The goal is the biaxial strain in the (001) plane at which Mg2TeSe (I-42d) has a minimum direct gap of 3.09 eV, to within 0.01 eV. Runs use r2SCAN in the unnamed plane-wave code. Runs are restricted to -2.4, -1.2, 0, +1.2 and +2.4 %, and no other settings can be requested.

We start at 0 % and obtain 3.01 eV.

The result lies below the target. To find the direction, a second run at +2.4 % follows, giving 2.86 eV.

The last two runs, joined by a straight line, point to about -1.3 %. The closest setting we can use is -1.2 %, giving 3.09 eV.

This meets the target of 3.09 eV within tolerance, and the search ends after three runs in total.